My target is a density of 14.428 g/cm³ for WMo (Cmmm), with a tolerance of 0.020 g/cm³. I vary the biaxial strain in the (010) plane and calculate each setting with PW91 in GPAW 26.7.0. My runs are restricted to -1.5, -0.75, 0, +0.75 and +1.5 %.

At 0 % I get 14.554 g/cm³. The value so far was too high. Since stretching a crystal usually lowers its density, I moved to +0.75 %, on the side this points to, and obtained 14.435 g/cm³. That is close enough to the target of 14.428 g/cm³, and the search ends here.